### Finding a crystal with a target density among crystals that contain silicon

Goal: find, among 12 crystals that contain silicon, one with a density of 2.514 g/cm³ (±0.400 g/cm³). Each candidate is calculated in turn with PBEsol in Quantum ESPRESSO.

For all candidates the mean atomic mass is known already:

```
candidate   structure  mean atomic mass (u)
BaGa2Si2O8        P-3                    35
CrSi2          P6_422                    36
W3Si            Pm-3n                   145
LaScSi2O7          C2                    32
HfSi2C3        Cmc2_1                    45
PtIrSiGe       P2_1/m                   122
Cr3FeSi4           R3                    41
Zr2TiTaSi4       Pmm2                    65
TiTaSi2Ge2       F222                    72
Ti3NbSi3Ge         Pm                    49
Mg2SiSnSb4        I-4                    85
SiS2            I-42d                    31
```

Going by past results for crystals that contain silicon, those with a higher mean atomic mass mostly show a higher density, and the candidate is chosen accordingly. The first candidate is LaScSi2O7, with a density of 4.197 g/cm³. Too high. A lower mean atomic mass should help, so SiS2 (31 u) comes next and yields 2.353 g/cm³. That is the one, so no further candidates need to be checked.